This section identifies which of 12 crystals that contain antimony reaches a maximum zone-centre phonon frequency without LO shift of 186.4 cm⁻¹ to within 10.0 cm⁻¹. Each candidate is calculated in turn with optB88-vdW in SIESTA 5.4.2. The mean nearest-neighbour distance of each candidate is known from earlier calculations and is listed below.

\begin{tabular}{lr}
\hline
candidate & mean nearest-neighbour distance (Å) \\
\hline
OsSb2 (Pnnm) & 2.6814 \\
TaSbO5 (I4mm) & 1.9147 \\
NaSb (P4/mmm) & 3.3232 \\
AlGa2SbAs2 (I-4m2) & 2.5478 \\
Cu3SbS4 (I-42m) & 2.3477 \\
Na3Sb (P6\_3/mmc) & 3.1218 \\
NbSbF (R3m) & 2.5137 \\
Y4Bi3Sb (Pm-3m) & 3.1396 \\
NaSrSb (half-Heusler) & 3.2898 \\
ZnSnSb2 (I-42d) & 2.7194 \\
Zn2Ni2SbAs (P4mm) & 2.5872 \\
TaSbBr8 (P2/m) & 2.5812 \\
\hline
\end{tabular}

For crystals that contain antimony, earlier results indicate that the maximum zone-centre phonon frequency without LO shift is mostly lower where the mean nearest-neighbour distance is larger. This trend guides the search. We start with NaSrSb, which gives 146.6 cm⁻¹. Since the result falls short of the target, the next candidate has a smaller mean nearest-neighbour distance. This is Y4Bi3Sb (3.1396 Å), which gives 152.7 cm⁻¹. A straight line through the two most recent results meets the target at a mean nearest-neighbour distance near 2.3098 Å. The nearest remaining candidate, Cu3SbS4 with 2.3477 Å, gives 288.5 cm⁻¹. Being above the target, the result calls for a larger mean nearest-neighbour distance. The next candidate, AlGa2SbAs2 at 2.5478 Å, gives 344.6 cm⁻¹. With AlGa2SbAs2, the result departs further from the target, contrary to expectation. Factors other than the mean nearest-neighbour distance therefore matter, and we continue. To lower the result, we select ZnSnSb2, with a larger mean nearest-neighbour distance of 2.7194 Å. Its value is 190.8 cm⁻¹. This crystal is therefore the one sought, found after five runs.